Searching crystals of space group Cm for a set mean nearest-neighbour distance

The task was to find, among 12 crystals of space group Cm, one whose mean nearest-neighbour distance was 2.0661 Å within 0.0300 Å. Candidates were calculated one at a time with LDA in CP2K. The mean atomic mass was already known for each candidate and is listed below.

```
candidate     mean atomic mass (u)
Ga2InSb2As                    95.5
Si7Ge3C2                      36.5
Ge5C7                         37.3
AlGaIn2AsP3                   61.8
Al3InN4                       31.5
GeTe3S                        97.5
Ga5InSb3N3                    72.6
MgZnTe2                       86.2
TiSn3Te3SeS4                  82.8
Si3GeSn3                      73.3
Ga3AsP2                       57.7
GeSnS2                        63.9
```

In earlier results for crystals of space group Cm, the mean nearest-neighbour distance was mostly larger when the mean atomic mass was higher. The candidates were chosen with this in mind.

We started with MgZnTe2, which gave 2.6525 Å. Since the result was too high, we chose Ge5C7, with a lower mean atomic mass of 37.3 u. It gave 1.7522 Å. Following a straight line through the last two points to a mean atomic mass of about 54.3 u, we chose Ga3AsP2 (57.7 u). The result was 2.3525 Å. The results from three runs and the search rule narrowed the mean atomic mass of the wanted crystal to between 37.3 u and 57.7 u. No untried candidate fell inside those bounds, so the search ended without a find. The closest value obtained was 2.3525 Å, for Ga3AsP2.